### Identifying a crystal with a required density of states near the Fermi level among crystals of space group Fm-3m

Which of 13 crystals of space group Fm-3m has a density of states near the Fermi level of 0.84 states/eV per atom within 0.03 states/eV per atom? To answer this, candidates were calculated one after another using LDA as implemented in SIESTA. All calculations used structures that had been relaxed beforehand with r2SCAN.

The candidates and their known mean atomic mass are as follows.

```
candidate  mean atomic mass (u)
Mg2FeBr6                     65
K2TaCl6                      52
Sr2MnMoO6                    42
AlRh7                        93
Sr2CrPbO6                    53
Sr2TiCrO6                    37
KBaTa2O6                     63
Sr2HfCrO6                    50
Pt7Sb                       186
AlRu7                        92
Sr2CrGeO6                    40
Sr2WMoO6                     55
Ir7Sb                       183
```

Among crystals of space group Fm-3m, a higher mean atomic mass has in earlier results mostly gone with a higher density of states near the Fermi level. The selection of candidates was guided accordingly. The calculation for Sr2MnMoO6, the first candidate, gives 0.33 states/eV per atom. The result is under the target, so we moved to AlRh7, a crystal with a higher mean atomic mass (93 u). Its value is 0.99 states/eV per atom. A straight line through the last two results puts the target at a mean atomic mass of about 81 u. Of the remaining candidates, AlRu7 comes closest (92 u), and it gives 1.16 states/eV per atom. The result for AlRu7 moved away from the target, contrary to the rule of thumb, so the mean atomic mass is evidently not the only factor. As the result exceeds the target, we turned to Sr2HfCrO6, whose mean atomic mass is lower (50 u). The calculated value is 0.39 states/eV per atom. Joining the last two points by a straight line suggests a mean atomic mass of roughly 75 u. We therefore calculated Mg2FeBr6 (65 u), the closest of those left, obtaining 0.82 states/eV per atom. The search thus ends with this crystal, whose value agrees with the target of 0.84 states/eV per atom within the tolerance.